This search covers 12 crystals of three elements. The goal is a minimum optical phonon frequency of 136.14 cm⁻¹, within 4.00 cm⁻¹. Each candidate is calculated in turn with PBEsol in VASP. Earlier calculations give the bulk modulus for every candidate. They are listed here.

```
candidate             bulk modulus (GPa)
Cs3TaO8 (I-42m)                    30.21
Ta2CoNi (Pmmm)                    234.67
SrGa2Pt3 (P6/mmm)                 143.95
HfTi2C3 (Immm)                    258.31
FeOs2Sn (Heusler)                 247.33
HfTiO4 (I4_1md)                   223.38
Ta3Al2W3 (R32)                    226.21
Ca2PI (R-3m)                       36.77
TiSi3C4 (R3m)                     204.54
LiHgP (half-Heusler)               60.66
MgZn2Se3 (Imm2)                    58.43
GaInS2 (Pmn2_1)                    35.85
```

Earlier results for crystals of three elements show a trend. Those with a higher bulk modulus mostly have a higher minimum optical phonon frequency. This trend guides the choice of candidates.

1. For MgZn2Se3, the first candidate, the minimum optical phonon frequency is 63.14 cm⁻¹.
2. The value is too low. The next crystal, TiSi3C4, has a higher bulk modulus of 204.54 GPa. The result is 107.68 cm⁻¹.
3. The result is below the target. The next candidate should have a higher bulk modulus. That is HfTi2C3, at 258.31 GPa, which gives 215.76 cm⁻¹.
4. The linear estimate for the bulk modulus is about 218.70 GPa. Of the remaining crystals, HfTiO4 is closest, at 223.38 GPa. The value is 72.65 cm⁻¹.
5. A linear estimate from the last two results points to a bulk modulus near 238.88 GPa. The closest remaining candidate is Ta2CoNi (234.67 GPa). Its result is 67.81 cm⁻¹.
6. The result for Ta2CoNi moved away from the target, against the rule of thumb. So the bulk modulus is not all that counts. The search goes on. Result too low. Moved to a higher bulk modulus with FeOs2Sn (247.33 GPa): 136.74 cm⁻¹.

The search is complete after six runs. This crystal meets the target.